Find, with PBE in CP2K, the biaxial strain in the (001) plane that gives K2PtBr4 (P4/mmm) a volume per atom of 36.7 Å³ within 0.1 Å³. The available settings are 0, +0.8, +1.6 and +2.4 %, and no others.

At +1.6 %: 37.1 Å³. The value is too high. Since stretching a crystal usually gives it more volume, the next setting is +0.8 %, which gives 36.7 Å³. This matches 36.7 Å³ within the tolerance. The search ends after two runs.